The target was a minimum direct gap of 1.419 eV, within 0.080 eV, among 12 crystals that contain mercury. Each candidate was calculated separately with rev-vdW-DF2 in Quantum ESPRESSO.

Before the search, the volume per atom of each candidate was known from earlier calculations. The values were these.

| candidate | structure | volume per atom (Å³) |
|---|---|---|
| HgAsI2N | Amm2 | 32.4 |
| HgBr2 | Cmc2_1 | 32.6 |
| Hg3Bi2S2Cl8 | C2/m | 27.0 |
| HgCl2 | R-3m | 26.1 |
| HgSbI2N | Amm2 | 33.3 |
| HgBr2 | P4_2/nmc | 33.3 |
| HgI2 | P4_2/nmc | 40.7 |
| HgPbS2 | P3m1 | 30.5 |
| HgCl | I4/mmm | 27.8 |
| HgPI2N | Amm2 | 31.9 |
| HgCl2 | P4_2/nmc | 28.0 |
| HgBr | I4/mmm | 30.8 |

Earlier results for crystals that contain mercury had shown that those with a larger volume per atom mostly had a smaller minimum direct gap. This guided the choice of candidates. The first candidate was HgBr2 (Cmc2_1), with a minimum direct gap of 2.145 eV. This was too high, so a crystal with a larger volume per atom came next: HgSbI2N, with 33.3 Å³. It gave 1.414 eV. The result matched the target of 1.419 eV within the tolerance, so this crystal was the one sought.